Adjusting the biaxial strain in the (100) plane to set the volume per atom of K2MnPI (Ima2)

The target is a volume per atom of 34.5 Å³ for K2MnPI (Ima2), with a tolerance of 0.1 Å³. We vary the biaxial strain in the (100) plane and calculate each setting with MACE-MPA-0 in MACE. Only the settings 0, +1, +2 and +3 % can be computed, and the search is restricted to these values.

The search begins at 0 %, with a result of 33.2 Å³. The result so far is too low, and stretching a crystal usually gives it more volume. On that basis the search continues with +1 %, which returns 33.7 Å³. The last two points, joined by a straight line, suggest about +2.6 %. We take the nearest available setting, +3 %, which gives 34.5 Å³. The result lies within the tolerance, which completes the search after three runs.